# Target band gap for InTe (C2/m): a scan over biaxial strain in the (001) plane

The aim is to find the biaxial strain in the (001) plane at which the band gap of InTe (C2/m) reaches 0.393 eV, within 0.005 eV. Calculations with r2SCAN+D3(BJ) in VASP 6.6.1 answer this. Before these calculations, all structures had been relaxed with PBE+D3(BJ). The set of possible settings was limited to -4.5, -3, -1.5 and 0 %.

The starting point is −4.5 %. It gives 0.473 eV. Since the first setting lies at one end of the range, a result that is too high leaves only one side open. The search moves to −3 %. This run gives 0.434 eV.

A linear estimate from the last two points puts the target near −1.4 %. We run at −1.5 %, the closest setting available. The result is 0.394 eV. The result is within the tolerance. No further runs are needed.

Each run mentioned so far appears in the table below. Rows follow the order in which the runs were made.

| strain (%) | band gap (eV) |
|---|---|
| −4.5 | 0.473 |
| −3 | 0.434 |
| −1.5 | 0.394 |